# Using the pressure to bring the electronic permittivity of CsBr (rock salt) to a wanted value

Problem: at which pressure does the electronic permittivity of CsBr (rock salt) reach 2.847, within 0.010? We answer this with PBEsol calculations in VASP. Calculations are available only at the following settings: 0, 1, 2 and 3 GPa.

To start, we try 0 GPa, which gives 2.651. Since the opening run sat at an end of the available settings and fell short of the target, the search can move in one direction only. The next candidate is 2 GPa, which yields 2.850. With this result inside the tolerance, the search ends after two runs.